Lattice parameter c of YCuSO (Pmm2) as a function of pressure

Target: a lattice parameter c of 3.8224 Å for YCuSO (Pmm2), to within 0.0200 Å. Variable: pressure. Calculations: PBEsol, ABINIT 10.8.3. Calculations are available only at 0, 5, 10, 15 and 20 GPa.

At 0 GPa, the calculation yields 4.1143 Å. The result is too high. The next setting, 5 GPa, was taken on the side indicated by the fact that pressure usually shortens the lattice parameters. It gave 4.0013 Å.

The straight line through the previous two results meets the target at roughly 12.9 GPa, so the next run is at 15 GPa, the closest setting available. It gives 3.8300 Å. This is within the tolerance of the target, and the search ends.